This report tracks a search among 15 crystals of three elements for a formation energy of -0.71 eV/atom within 0.06 eV/atom, using r2SCAN+D3(BJ) in GPAW 26.7.0, one candidate per run. Each candidate's mean atomic mass is known beforehand:

| candidate | structure | mean atomic mass (u) |
|---|---|---|
| Pt2TeSe3 | P-3m1 | 125.78 |
| ZnBeO2 | P3m1 | 26.60 |
| Zr2PtS6 | P-31m | 63.32 |
| TiPtTe4 | P2/m | 125.56 |
| TiMoS4 | P-6m2 | 45.34 |
| BeBrCl | Ima2 | 41.46 |
| PtSnS4 | P2/m | 73.67 |
| In2SeS | Pm | 85.17 |
| Sb2Te2S | Cm | 106.16 |
| Hf2TiS6 | P-3m1 | 66.36 |
| SbAsI6 | R3 | 119.76 |
| WTeSe | Pm | 130.14 |
| ZnSn2O3 | Cmm2 | 58.47 |
| TiSn2S6 | C2/m | 53.07 |
| ZnHgSe2 | P-3m1 | 105.98 |

Among crystals of three elements, a higher mean atomic mass has mostly gone with a higher formation energy in earlier results, and the choice follows this. SbAsI6 comes first and gives -0.56 eV/atom. Since the value is too high, we pick ZnHgSe2, whose mean atomic mass is lower at 105.98 u. The result is -0.39 eV/atom. Contrary to the rule of thumb, ZnHgSe2 moved the result away from the target. Mean atomic mass alone does not decide it, and we go on. Since the value is too high, we pick In2SeS, whose mean atomic mass is lower at 85.17 u. The result is -0.72 eV/atom. This crystal fits the target within tolerance, so the search stops here.